Calculations with vdW-DF-cx in SIESTA are made for one candidate after another, to find which of 11 crystals of space group R-3m has a volume per atom of 33.0 Å³ within 0.9 Å³.

For all candidates the mean atomic mass is known in advance, as listed here.

| candidate | mean atomic mass (u) |
|---|---|
| CuIr | 127.9 |
| Na4HgP2 | 50.6 |
| Pb5Te2S3 | 138.7 |
| MgCdSe2 | 73.7 |
| AgBiTe2 | 143.0 |
| HfTa2Nb2N5 | 79.6 |
| BiTe | 168.3 |
| TaS2 | 81.7 |
| Zr2HfV2N5 | 53.3 |
| ZrNCl | 46.9 |
| GeBi2Sb2I2 | 141.1 |

Previous calculations on crystals of space group R-3m show a tendency for the volume per atom to be larger when the mean atomic mass is higher, and this informs the selection.

First, AgBiTe2 is calculated, giving 28.7 Å³. Since the result is too low, BiTe is chosen next for its higher mean atomic mass of 168.3 u. The result is 33.0 Å³. With the target at 33.0 Å³, this result is close enough, and the search concludes with this crystal.